### Search over strain along [110] under uniaxial stress for a target volume per atom of Te (Pm-3m)

The aim is a volume per atom of 31.26 Å³ for Te (Pm-3m), within 0.01 Å³, and the strain along [110] under uniaxial stress needed for it is determined by calculation (PBEsol, VASP). The runs are limited to -3, -2, -1 and 0 %, and no other settings can be calculated.

A first run was made at 0 %, giving 31.29 Å³.

It is known that stretching a crystal usually gives it more volume. As the current value is too high, -2 % is chosen for the next run, and a value of 31.21 Å³ is obtained.

The linear estimate based on the last two runs is about -0.7 %. Since -1 % is the nearest available setting, it was chosen, giving 31.26 Å³.

The target is met at -1 %, with 31.26 Å³. In total, three runs were made.

The table below lists every run described above, in chronological order.

```
strain (%)  volume per atom (Å³)
0                          31.29
-2                         31.21
-1                         31.26
```